The task is to find the share of As replaced by P at which the band gap of Al3AgAs2Te2 (P-4m2) reaches 1.27 eV, within 0.02 eV. This is determined by calculations with MGGAC in VASP 6.6.1. The calculations were performed on structures previously relaxed with HSE06. Runs are limited to 0, 25, 50, 75 and 100 %.

The first run, at 0 %, gives 1.55 eV. Because the first run was made at an end setting and gave a value above the target, the search can continue on one side only. The next run uses 50 % and gives 1.34 eV. A linear estimate from the last two points puts the target near 67 %. The run at 75 %, the closest available setting, gives 1.27 eV. At 75 %, the value of 1.27 eV meets the target. No further runs are needed.